The task: find the biaxial strain in the (001) plane that gives In2CoNi (P4/mmm) a maximum atomic spin moment of 0.50 μB, within 0.01 μB. We use PBEsol in the unnamed code. Only the settings -2.4, -1.6, -0.8 and 0 % are available for a run, and the search stays within them.

The search begins at 0 %, which gives 0.72 μB.

The search starts at the end of the available range, but the value there is too high. As a result, every remaining candidate lies on one side, and -1.6 % comes next. It yields 0.58 μB.

The last two runs, joined by a straight line, point to about -2.51 %. At -2.4 %, the nearest available setting, we find 0.50 μB.

This lies within the tolerance, so the search stops after three runs.

The table lists each of these runs in turn, from first to last.

\begin{tabular}{lr}
\hline
strain (\%) & max. spin moment of an atom (μB) \\
\hline
0 & 0.72 \\
-1.6 & 0.58 \\
-2.4 & 0.50 \\
\hline
\end{tabular}